The aim was to find the share of Sb replaced by As that brings the estimated Vickers hardness of AlGa2InSb4 (Cm) to 4.9 GPa, within a tolerance of 0.1 GPa, on the basis of PET-OMAD-S calculations carried out in UPET. Runs can be carried out only at 0, 25, 50, 75 and 100 %, with no intermediate settings.

At 0 %, the initial run returns 3.8 GPa. With the first run placed at one end of the range of settings and its result too low, all remaining candidates lie on a single side. Among them, 50 % comes next, and it gives 4.2 GPa. The last step went in the right direction but not far enough, so we continued further to 100 %, which gives 4.8 GPa. The value is within the tolerance, which ends the search.